## Finding a suitable elastic constant C11 among crystals that contain cadmium

The aim is to find, among 9 crystals that contain cadmium, a crystal whose elastic constant C11 is 114.56 GPa to within 3.00 GPa. Candidates were calculated one after another using PET-OMat-S in UPET.

The table below gives, for each candidate, the mean nearest-neighbour distance obtained in earlier calculations.

```
candidate            mean nearest-neighbour distance (Å)
Cd4Hg2Se5S (P3m1)                                 2.6631
Al4CdAs4Se (R3m)                                  2.4896
Mg2Cd4Te3S3 (P3m1)                                2.6345
InCd3 (Cu3Au type)                                3.2478
K4CdAsP (R3m)                                     2.9753
Mg2CdSn2S5 (I4/mmm)                               2.6487
MnBe3CdAu3 (R3)                                   2.4670
YMgCdAu (F-43m)                                   3.0486
ErYCdAg (F-43m)                                   3.1855
```

Earlier results for crystals that contain cadmium show that those with a larger mean nearest-neighbour distance mostly have a lower elastic constant C11. This tendency guides the choice of the next candidate. The value obtained for ErYCdAg, the starting candidate, is 84.64 GPa. The value lies below the target. K4CdAsP, whose mean nearest-neighbour distance is smaller at 2.9753 Å, is therefore calculated next and gives 26.84 GPa. The result for K4CdAsP does not follow the expected trend and moves away from the target. The mean nearest-neighbour distance is therefore only a partial guide, and further candidates are considered. The next candidate is MnBe3CdAu3, selected for its smaller mean nearest-neighbour distance of 2.4670 Å, since the previous value was too low. Its result is 116.55 GPa. The result falls within the tolerance, so this crystal is the one that was looked for, and the search ends after three runs.